At which strain along [0001] under uniaxial stress does the transverse strain of TiTa2NbCo8 (R3m) reach −0.20 %, within 0.04 %? PBEsol calculations in the unnamed code answer this. The set of possible settings consists of -1.6, -0.8, +0.8 and +1.6 % and nothing in between.

At −0.8 %, the first calculation yields 0.20 %. The current result is too high. We use the fact that a crystal that is stretched in one direction usually shrinks across it and choose +1.6 % as the next setting. This run gives −0.38 %. The linear estimate from the last two runs points to about +0.86 %. We run at +0.8 %, the closest available setting, and obtain −0.19 %. That is close enough to the target −0.20 %, and the search ends. It takes three runs in total.